Calculations with revTPSS in VASP were used to find the biaxial strain in the (001) plane that brought the band gap of SiC (zinc blende) to 0.93 eV, within 0.02 eV. Only the settings -3.6, -2.4, -1.2 and 0 % were available for runs.

Started at 0 %. Result: 1.19 eV. The result of the first run, made at an end of the range of settings, was too high. That left only the settings on one side. -1.2 % was tried next and gave 1.07 eV. Fitting a straight line to the last two runs gave about -2.6 %. The closest setting on hand, -2.4 %, was run next and gave 0.94 eV. This result was close enough to the target of 0.93 eV, within the tolerance, and the search was finished.